# Screening of crystals that contain aluminium for a chosen value of the minimum direct gap

Using GPAW 26.7.0 at the TASK level, I search 10 crystals that contain aluminium for a minimum direct gap of 1.9 eV, with a tolerance of 0.2 eV, calculating one candidate at a time. Before these calculations, I relaxed the crystal structures with a different method, PBE. I use the known mean atomic mass of the candidates, given below, to guide the search.

\begin{tabular}{lrr}
\hline
candidate & structure & mean atomic mass (u) \\
\hline
GaAlAs2 & P-4m2 & 61.6 \\
Al4Te2SeS & Pm & 59.3 \\
AlP & zinc blende & 29.0 \\
Al3Sb2As & P3m1 & 66.6 \\
Al2Cu2TeSe3 & C2 & 68.2 \\
ZnAl2O4 & spinel & 26.2 \\
CsAlO2 & Fd-3m & 48.0 \\
Al2Ga2AsP3 & Cm & 45.2 \\
AlGaIn2As2P2 & Pm & 67.3 \\
AlAs & zinc blende & 51.0 \\
\hline
\end{tabular}

Earlier results for crystals that contain aluminium show that those with a higher mean atomic mass mostly have a smaller minimum direct gap. I use this trend to guide the choice of the next candidate. I begin with AlGaIn2As2P2 and find a minimum direct gap of 1.5 eV. Too low. A crystal with a lower mean atomic mass comes next, namely Al3Sb2As at 66.6 u, which gives 1.4 eV. Against expectation, Al3Sb2As moves the result away from the target. The mean atomic mass clearly does not tell the whole story. Since the value is too low, the next candidate should have a lower mean atomic mass. I take GaAlAs2 (61.6 u), which yields 2.0 eV. The value agrees with 1.9 eV within the tolerance, so this crystal is the answer to the search.